To find the pressure at which Ti3Cu5IrW (Amm2) had a mean nearest-neighbour distance of 2.577 Å, within 0.002 Å, a series of r2SCAN calculations was run in VASP 6.6.1. Only the settings 0, 2, 4, 6 and 8 GPa were available for the runs.

A first run was made at 8 GPa and gave 2.541 Å. At this stage the result was too low. It is known that pressure usually brings the atoms closer together, so the search moved to 4 GPa. There the value was 2.558 Å. A straight line through the last two runs reached the target at about −0.5 GPa. The nearest available setting was 0 GPa, which gave 2.576 Å. That value was close enough to 2.577 Å, and no further runs were made. In total the search took three runs.